Which biaxial strain in the (0001) plane gives Y2Ge2Te5 (P-3m1) a minimum direct gap of 0.85 eV, within 0.01 eV? Runs with LDA in FLEUR MaX-R8.1 are carried out until this is settled. The calculations use structures that had previously been relaxed with rVV10. Only the settings -1.5, -0.75, 0, +0.75 and +1.5 % can be used in the calculations.

We begin at +0.75 % and obtain 0.78 eV. This lies below the target. A second run at 0 % is needed to establish the direction, and it gives 0.85 eV. Since this is within the tolerance, the search is complete.